Which of 8 crystals of space group R3 has a minimum direct gap of 0.43 eV, to within 0.09 eV? Calculations with PBE in VASP, one candidate at a time, answer this. We already have the formation energies of all the candidates from earlier work:

<table>
<tr><th>candidate</th><th>formation energy (eV/atom)</th></tr>
<tr><td>LuGa3O6</td><td>−2.243</td></tr>
<tr><td>Os4Si3Ge</td><td>−0.228</td></tr>
<tr><td>Li2HfWSe6</td><td>−0.724</td></tr>
<tr><td>LiGaSn2O6</td><td>−1.712</td></tr>
<tr><td>TiCu2WO6</td><td>−1.788</td></tr>
<tr><td>Mg5ZnO6</td><td>−2.460</td></tr>
<tr><td>Ga6SbAs4P</td><td>−0.301</td></tr>
<tr><td>TiZn2GeO6</td><td>−1.947</td></tr>
</table>

For crystals of space group R3, previous results suggest that the minimum direct gap is usually smaller when the formation energy is higher. This steers the search. For TiCu2WO6, the first candidate, the calculated minimum direct gap is 0.56 eV. Since the value is too high, a crystal with a higher formation energy comes next. That is LiGaSn2O6, at −1.712 eV/atom, and it yields 2.02 eV. For LiGaSn2O6, the result moves away from the target, which the rule of thumb did not lead us to expect. Other factors besides the formation energy must play a part, so the search goes on. Since the value is too high, a crystal with a higher formation energy comes next. That is Li2HfWSe6, at −0.724 eV/atom, and it yields 0.47 eV. This is the crystal we were looking for, so the search ends here.